Among 10 crystals of space group Cm, we look for one with a band gap of 1.501 eV ± 0.080 eV. Candidates are calculated one by one with r2SCAN+rVV10 in the unnamed plane-wave code. Before these calculations, each structure was relaxed with PBE.

The mean atomic mass of each candidate is already known:

```
candidate,mean atomic mass (u)
Ga3In3B2N8,42.96
Ge4SeS3,58.21
Sc2AlGaInN5,37.15
TaNb3As2P2,83.93
FeSnBi2O6,68.85
NiSnBi2O6,69.14
TaNb3Sb2As2,106.63
MnZnS2,46.11
SiGeSnN4,39.35
Al2Ga3In3N8,44.98
```

In earlier results for crystals of space group Cm, mean atomic masses and band gaps mostly move in opposite directions. A higher mean atomic mass thus suggests a smaller band gap.

Al2Ga3In3N8 is calculated first and gives 1.079 eV. The result is below the target. A lower mean atomic mass is needed, so Sc2AlGaInN5 (37.15 u) comes next and gives 2.161 eV. A straight line through the last two results puts the target at a mean atomic mass of about 41.93 u. Of those left, Ga3In3B2N8 (42.96 u) is nearest and gives 0.431 eV. By a straight line through the last two points, the target lies near a mean atomic mass of 39.37 u. SiGeSnN4, with 39.35 u, comes closest and gives 1.519 eV. This crystal meets the target 1.501 eV, and the search ends.